To find a crystal with a bulk modulus of 18.79 GPa (within 2.00 GPa) among 12 crystals that contain lead, I ran PET-MAD-S 1.6 calculations in UPET 0.3.1, one candidate after another.

The candidates' mean nearest-neighbour distances, from calculations done earlier, are set out in this table:

| candidate | structure | mean nearest-neighbour distance (Å) |
|---|---|---|
| Ge7Pb | Amm2 | 2.506 |
| Pb3Se2S | Immm | 3.030 |
| Ge2Pb9C | P3m1 | 2.706 |
| Ge2Pb3C | Cm | 2.490 |
| Ge5Pb | I-4m2 | 2.533 |
| Si3Ge2PbC2 | Cmm2 | 2.109 |
| BaW2PbO8 | I-4 | 1.934 |
| Ba2ZrPbO6 | P4/mmm | 2.282 |
| Si3Ge4Pb | Cm | 2.443 |
| CsPbICl2 | Pmmm | 3.136 |
| SnPb6Se7 | R-3m | 3.078 |
| SnPb4Se5 | I4/mmm | 3.056 |

I chose candidates with one trend in mind: in earlier results for crystals that contain lead, those with a larger mean nearest-neighbour distance tend to have a lower bulk modulus.

First up was BaW2PbO8, at 67.75 GPa.

Too high, so I moved to a crystal with a larger mean nearest-neighbour distance, namely Ge5Pb (2.533 Å), which gave 54.39 GPa.

With the result too high, I turned to Pb3Se2S, which has a larger mean nearest-neighbour distance (3.030 Å), and obtained 50.20 GPa.

Since the result is above the target, I picked SnPb6Se7, whose mean nearest-neighbour distance is larger, at 3.078 Å. It came out at 47.30 GPa.

Being above the target, this pointed towards a larger mean nearest-neighbour distance, so I took CsPbICl2 next, with a mean nearest-neighbour distance of 3.136 Å, and got 17.41 GPa.

So this is the crystal in question, and the search ended after five runs.